For Cu2SiS3 (Cmc2_1), the biaxial strain in the (010) plane that gives a maximum zone-centre phonon frequency without LO shift of 542 cm⁻¹, within 1 cm⁻¹, is sought with r2SCAN calculations in the unnamed code. The search is limited to runs at 0, +0.75, +1.5 and +2.25 %.

Starting at 0 % gives 554 cm⁻¹. The first run used the extreme setting and gave a value that is too high, so only settings on one side remain. The next is +0.75 %, which gives 548 cm⁻¹. The last two runs, joined by a straight line, point to about +1.50 %. +1.5 % is the closest available and gives 543 cm⁻¹. That is close enough to 542 cm⁻¹, within tolerance, so no further run is made.